## CaCu2Si2 (I4/mmm): pressure required for a target mean nearest-neighbour distance

The task is to find the pressure that brings the mean nearest-neighbour distance of CaCu2Si2 (I4/mmm) to 2.4640 Å, within 0.0030 Å, with LDA calculations in VASP. Runs could be performed at 0, 2, 4, 6 and 8 GPa and at no other settings.

A first calculation at 6 GPa gives 2.4454 Å. It is known that pressure usually brings the atoms closer together. As the current value is too low, the next run uses 2 GPa and gives 2.4727 Å. By a linear estimate from the last two runs, the target lies at about 3.3 GPa. The nearest setting, 4 GPa, yields 2.4586 Å. Between the neighbouring settings 2 GPa and 4 GPa the value passes through the target of 2.4640 Å, but neither result is within the tolerance. Of the two, 4 GPa comes closest, with 2.4586 Å. Interpolating linearly, the target would be reached near 3.2 GPa.